### Finding the thickness of a film with (10-10) faces that gives CoAg (R-3m) a chosen maximum atomic spin moment

At which thickness of a film with (10-10) faces does the maximum atomic spin moment of CoAg (R-3m) equal 2.12 μB, within 0.01 μB? Calculations with r2SCAN in VASP settle it. The geometries were not relaxed in these runs. They had been relaxed with PBE before. The search is limited to 3.9, 4.7, 5.5 and 6.3 Å. Runs cannot be made at any other setting.

A first calculation at 6.3 Å gives 2.03 μB. No setting lies past the one used first. That first value was too low. The search can therefore move in one direction only. It moves to 5.5 Å, which gives 2.04 μB. Right direction, too small a step. The search continues at 3.9 Å. It gives 2.12 μB. The target is met. The search ends here, after three runs.